Calculations with PBEsol in the unnamed code are used to find the share of Al replaced by Ga at which Al2O3 (R-3c) has a maximum zone-centre vibration frequency of 717 cm⁻¹, within 3 cm⁻¹. No settings other than 0, 25, 50, 75 and 100 % can be used for runs.

A value of 671 cm⁻¹ results from the initial run at 100 %.

75 % was chosen next and gave 687 cm⁻¹. It was selected because the first run, made at an extreme setting, gave a value that was too low, which leaves only the settings on one side.

A straight-line estimate through the last two points gives about 28 %. The nearest available setting is 25 %, and it yields 716 cm⁻¹.

The tolerance is met, and the search is concluded after three runs.

A complete list of the runs, in the order in which they were carried out, is given below.

```
share replaced (%)  max. vibration at Γ (cm⁻¹)
100                                        671
75                                         687
25                                         716
```